## Candidates among crystals of space group R3m with a prescribed band gap

Here the aim was a band gap of 4.934 eV, within 0.200 eV, among 13 crystals of space group R3m. Each candidate was calculated in turn at the HSE03 level in VASP 6.6.1. Structural relaxation had been carried out beforehand with PBEsol. Already known for all candidates, the mean atomic mass is shown below.

```
candidate,mean atomic mass (u)
SnPb4TeS4,120.33
Zn3Cd2Te5,105.90
MgTiO3,24.03
ScAlTeC,52.89
Be3CdSeS3,39.32
AlCuAsCl,50.23
Al2Ga5As6P,63.08
NaHO,13.33
KHO,18.70
Al8Sb4As3P,59.91
Mg2TeSe,63.80
ZnSiN2,30.37
AlInP2,50.94
```

Among crystals of space group R3m, a higher mean atomic mass has mostly gone with a smaller band gap in earlier results. The search was guided by this relation.

1. The first candidate, ZnSiN2, gives a band gap of 1.710 eV.
2. Being too low, the value calls for a lower mean atomic mass. For NaHO, with 13.33 u, the result is 5.023 eV.

This crystal is therefore the one sought, and the search ended after two runs.